The aim is to find the strain along [1-100] under uniaxial stress at which Gd2O3 (P-3m1) has a maximum zone-centre phonon frequency without LO shift of 477.3 cm⁻¹, to within 1.0 cm⁻¹. Calculations were performed with PBEsol using the unnamed code. The search is restricted to the computed settings, namely -4.5, -3, -1.5 and 0 %.

The run at 0 %, the first of the series, gives 469.9 cm⁻¹. A value that is too low at the outermost setting leaves only one direction open. This was the outcome of the first run, and the search continued with -3 %, which gave 484.7 cm⁻¹. A straight line through the last two runs reaches the target at about -1.5 %. The nearest available setting is -1.5 %, which gives 477.9 cm⁻¹. This is within the tolerance, and the search ends here.